### Tuning the electron affinity of MoSe2 (P6_3/mmc) by number of layers

To find out which number of layers brought the electron affinity of MoSe2 (P6_3/mmc) to 4.11 eV (within 0.02 eV), I did a series of calculations in GPAW with PBE. The geometries came from an earlier relaxation with PBE+D3(BJ). The set of settings open to calculation was 1, 2, 3 and 5 layers, and nothing else.

At 2 layers, the first result was 3.96 eV. Too low, and one point was not enough to know the direction. A second run at 1 layer gave 3.75 eV. That moved away from the target, so I went to the other side, to 5 layers, which gave 4.12 eV. The result was within the tolerance, which ended the search after three runs.